Finding the strain along [100] under uniaxial stress that gives TaNbCo6 (P4/mmm) a chosen volume per atom

We want the volume per atom of TaNbCo6 (P4/mmm) to come to 11.563 Å³, give or take 0.008 Å³, by changing the strain along [100] under uniaxial stress. Each run is a calculation with PBEsol in VASP. Only the following settings are available for runs: -2, -1, 0, +1 and +2 %.

We begin at 0 % and obtain 11.520 Å³. Because stretching a crystal usually gives it more volume, a result that is too low points toward +1 %. Running at +1 %, we obtain 11.562 Å³. Since this is within the tolerance, the search is finished after two runs.